Ti2Pt2SiGe (R3m): the thickness of a film with (11-20) faces required for a given surface energy

The question was at which thickness of a film with (11-20) faces the surface energy of Ti2Pt2SiGe (R3m) reaches 1.905 J/m², within 0.001 J/m². It was answered by calculations with PET-OMat-S in UPET 0.3.1. No runs can be made at settings other than 4.2, 6.2, 8.3 and 10.4 Å.

A first run was made at 8.3 Å and gave 1.902 J/m². Too low a value was obtained, and one run does not show which way to go. A second run at 6.2 Å gave 1.888 J/m². The last step went the wrong way, so 10.4 Å, on the other side, was run next. It gave 1.905 J/m². This lies within the tolerance, and the search was stopped after three runs.